We search among 9 crystals that contain thallium for a crystal with a maximum zone-centre phonon frequency without LO shift of 480.9 cm⁻¹, within 8.0 cm⁻¹. We calculate the maximum zone-centre phonon frequency without LO shift for one candidate at a time with PBE in Quantum ESPRESSO. For each candidate, the volume per atom is known from earlier calculations, as the following table shows.

```
candidate,structure,volume per atom (Å³)
Tl3AsSe3,R3m,31.1
Tl3BrF2,P-6m2,27.0
NbTl3Se4,I-43m,32.5
Tl5ICl4,P4/mmm,35.6
CsTlI2,P-3m1,52.3
NaTlCl2,R-3m,28.6
RbTlF4,P4/mbm,20.4
Tl3I2Br,P-6m2,42.7
TiTl2CdTe4,I-42m,33.5
```

The choice of candidates follows a trend seen in earlier results for crystals that contain thallium. In these, a larger volume per atom usually comes with a lower maximum zone-centre phonon frequency without LO shift.

Our first calculation, for NaTlCl2, gives 160.7 cm⁻¹. Since the result is too low, the next candidate has a smaller volume per atom. RbTlF4 (20.4 Å³) gives 479.9 cm⁻¹. With this result inside the tolerance, the search identifies this crystal and concludes after two runs.